# Finding the pressure that gives Mo3Ge (Pm-3n) a target lattice parameter a

The aim of this search is to find the pressure at which the lattice parameter a of Mo3Ge (Pm-3n) reaches 4.8991 Å, within 0.0020 Å. Each run is an r2SCAN calculation in GPAW 26.7.0. The set of settings for which runs can be carried out is fixed to 0, 1.5, 3, 4.5 and 6 GPa.

The search starts at 0 GPa, where the result is 4.9359 Å.

So far the value is too high. It is known that pressure usually shortens the lattice parameters, and this points to 3 GPa as the next setting. The run there returns 4.9167 Å.

From the last two runs, a linear estimate puts the target at about 5.7 GPa. The run is made at 6 GPa, the nearest available setting, and gives 4.8985 Å.

The search is complete after three runs, because this value is within the tolerance.